# Finding the biaxial strain in the (110) plane at which LiCdPO4 (I-4) reaches a target density

At which biaxial strain in the (110) plane does the density of LiCdPO4 (I-4) reach 3.648 g/cm³, within 0.006 g/cm³? We answer this with PBE calculations in VASP. We can only run the calculation at -1.6, -0.8, 0, +0.8 and +1.6 %. No other settings are available.

At -0.8 %, the first run gives 3.721 g/cm³. So far the result is too high. Because stretching a crystal usually lowers its density, the next setting is 0 %. It gives 3.692 g/cm³. The step helped, but too little. A run further on, at +0.8 %, gives 3.664 g/cm³. A linear estimate puts the target at about +1.26 %. We choose the nearest setting, +1.6 %. The run gives 3.636 g/cm³. There is no setting between +0.8 % and +1.6 %. The target, 3.648 g/cm³, falls between their results, but neither is close enough. The best we can do is +1.6 %, which gives 3.636 g/cm³. If the value changed linearly between the two, it would reach the target at about +1.26 %.

The following table collects the runs described above. The first run made is at the top.

| strain (%) | density (g/cm³) |
|---|---|
| -0.8 | 3.721 |
| 0 | 3.692 |
| 0.8 | 3.664 |
| 1.6 | 3.636 |